The aim is to find, among 8 films with (110) faces, a crystal whose electron affinity is 4.64 eV to within 0.10 eV. The electron affinity was computed with PBEsol in VASP 6.6.1, one candidate at a time. The crystal structures used here had been relaxed beforehand with LDA. The table below gives the band gap for each candidate, as obtained in earlier calculations.

```
candidate        crystal structure                    film  band gap (eV)
AlAgTe2(110)                 I-42d                   8.8 Å            1.4
TiO2(110)                   rutile                  12.9 Å            2.1
RbKCl2(110)                 P4/mmm                   9.4 Å            5.0
GaAs(110)                     Pa-3                  12.2 Å            0.2
ZrO2(110)                 I4_1/amd                   7.0 Å            3.3
ZnGeAs2(110)                     –  8 Å, As at the surface            0.3
SrF2(110)                 fluorite                  10.0 Å            5.6
Zn2Ge2As3P(110)                  –   8 Å, P at the surface            0.4
```

In earlier results for films with (110) faces, the band gap and the electron affinity mostly move in opposite directions, so that a larger band gap goes with a smaller electron affinity. We use this to pick candidates. A first calculation for SrF2(110) gives 0.81 eV. Too low a value calls for a smaller band gap. The next candidate is Zn2Ge2As3P(110), at 0.4 eV, and it gives 4.65 eV. This crystal is the one we were looking for, and the search ends here.